Candidates for a given mean nearest-neighbour distance among crystals that contain barium

Among 8 crystals that contain barium, a crystal with a mean nearest-neighbour distance of 2.2451 Å, within 0.0070 Å, is sought. Candidates are calculated one after the other with MACE-MPA-0 in MACE 0.3.16. Each candidate is listed below with its mean atomic mass, which was known beforehand.

| candidate | structure | mean atomic mass (u) |
|---|---|---|
| BaHfTi2O6 | R32 | 50.75 |
| BaSrBi6 | P4/mmm | 184.85 |
| Ba2Hf3PbO9 | P4/mmm | 77.42 |
| BaSrTi2O6 | Pmm2 | 41.67 |
| BaNb2PbO6 | Fm-3m | 62.63 |
| BaSrRu2O6 | P4/mmm | 52.31 |
| Ba2ZrGeO6 | P4/mmm | 53.45 |
| Ba2ZrTaO6 | P4/mmm | 64.28 |

The selection is guided by a trend seen in earlier results for crystals that contain barium: where the mean atomic mass is higher, the mean nearest-neighbour distance is mostly larger as well.

A first calculation was made for Ba2Hf3PbO9, giving 2.2638 Å. Since the result was too high, Ba2ZrTaO6 was chosen next for its lower mean atomic mass of 64.28 u. A value of 2.2518 Å was obtained. With this result, the crystal sought is identified, and the search is stopped.